This search targets a density of 7.301 g/cm³, within 0.030 g/cm³, for W2Mo2Se7S (Pm), varying the biaxial strain in the (001) plane. All runs use r2SCAN+D3(BJ) in VASP. Runs can be performed at 0, +1.5, +3 and +4.5 %, and at no other setting.

The search starts at +3 %, with a result of 7.486 g/cm³.

It is known that stretching a crystal usually lowers its density. As the value was too high, the search moved to +4.5 %, and the result was 7.316 g/cm³.

The result agrees with the target of 7.301 g/cm³ within the tolerance, so no further runs were made.